# A target ionisation energy among films that contain boron

This search asks which of 12 films that contain boron reaches an ionisation energy of 6.1 eV, within 0.1 eV. We use HSE06@PBE in GPAW and calculate one candidate at a time. Before these calculations, the structures had been relaxed with another method, PBEsol.

Before starting, it helps to look at the band gap of the candidates, which earlier calculations have already provided.

```
candidate	crystal structure	film	band gap (eV)
AlBAsN(11-20)	R3m	8.1 Å	1.337
Ga4BN5(10-10)	–	14 Å, B at the surface	3.195
BN(11-20)	wurtzite	8.9 Å	5.298
AlB3PN3(010)	Cm	4.2 Å	1.537
Al2B3N5(100)	C2	12.5 Å	4.965
B10As2P3N5(11-20)	–	7 Å, As at the surface	1.119
LiBeBO3(010)	P-1	7.9 Å	6.239
GaBP2(11-20)	P3m1	3.5 Å	1.977
TaBO4(110)	I4_1/amd	8.8 Å	5.328
AlBP2(11-20)	P3m1	13.9 Å	1.171
B4PN3(010)	Cm	4.1 Å	2.753
Al2BAs3(11-20)	P3m1	9.5 Å	1.136
```

A useful guide here comes from earlier results for films that contain boron. In these, a larger band gap is mostly found together with a higher ionisation energy, and we chose candidates accordingly.

1. First we calculate TaBO4(110), which gives 9.2 eV.
2. That lies above the target, so we move to B10As2P3N5(11-20), which has a smaller band gap of 1.119 eV. The calculation gives 5.2 eV.
3. Drawing a straight line through the last two results, we expect the target near a band gap of 2.066 eV. The closest remaining candidate is GaBP2(11-20) (1.977 eV), which yields 6.0 eV.

The calculation for GaBP2(11-20) gives 6.0 eV, which meets the target. We needed three runs in all.